Question: which of 14 crystals of space group Immm has a mean nearest-neighbour distance of 2.0926 Å, within 0.0400 Å? The mean nearest-neighbour distance is calculated for one candidate at a time with PBEsol in SIESTA 5.4.2.

Each candidate's mean atomic mass is already available:

```
candidate,mean atomic mass (u)
BiSbTe3,143
Zr2HfCN2,67
Lu2Se3,117
V2NiSi6,37
Zr2VCN2,46
BiSbSe3,114
Sn3Se2S,91
Au2Pd3,143
Co2NiCu2,61
Na4AgBr2Cl3,47
Zr2Ti2NbN5,44
Ca2Zn3O5,36
Hf2TiSnO8,54
W3SnO8,67
```

The choice of candidate relies on earlier results for crystals of space group Immm, in which a higher mean atomic mass mostly came with a larger mean nearest-neighbour distance.

Run 1: Na4AgBr2Cl3. Result 2.7967 Å. Since the value is above the target, Ca2Zn3O5 follows, with its lower mean atomic mass of 36 u. It gives 2.0763 Å. That matches the target within tolerance. The search ends with this crystal.